**Search among crystals that contain calcium for a given band gap**

Aim: to find which of 10 crystals that contain calcium has a band gap of 2.2 eV, within 0.2 eV. The band gap is calculated with PBE+D3 in CP2K, one candidate at a time.

The table below lists the mean nearest-neighbour distance of each candidate, taken from earlier calculations.

| candidate | structure | mean nearest-neighbour distance (Å) |
|---|---|---|
| CaO | rock salt | 2.40 |
| Ca2Li2Mg2O5 | P-3m1 | 2.16 |
| Ca4SnAs | I4mm | 3.09 |
| Ca2NCl | P-3m1 | 2.57 |
| CaMgF4 | Cmmm | 2.07 |
| CaCd2S3 | Cmmm | 2.61 |
| CaS | rock salt | 2.84 |
| CaMg2Sb2 | P-3m1 | 2.93 |
| CaGa2 | P6/mmm | 2.75 |
| CaSe | rock salt | 2.97 |

Among crystals that contain calcium, earlier calculations indicate that a larger mean nearest-neighbour distance usually goes with a smaller band gap, and the search is guided accordingly. The search starts with CaMgF4, which gives 6.6 eV. Too high. Moving to a larger mean nearest-neighbour distance, the search takes CaGa2, whose mean nearest-neighbour distance is 2.75 Å, and obtains 0.0 eV. On a linear estimate the target corresponds to a mean nearest-neighbour distance of about 2.52 Å. Among those left, Ca2NCl lies closest with 2.57 Å. Its result is 2.2 eV. This crystal meets the target of 2.2 eV, which concludes the search after three runs.